The question here is at which strain along [001] under uniaxial stress the volume per atom of TiNbV2O8 (Pm) comes to 16.460 Å³, to within 0.010 Å³. Calculations with PBEsol in Quantum ESPRESSO are used to find it. We are restricted here to a fixed set of settings, namely -3, -1.5, 0, +1.5 and +3 %.

The first run, at 0 %, gives 16.414 Å³. We know that stretching a crystal usually gives it more volume. With the current value too low, this points to +1.5 % as the next setting, and the run there gives 16.464 Å³. Since this falls within the tolerance, the search ends after two runs. If we interpolate between the runs, the value 16.460 Å³ itself lies at about +1.38 %.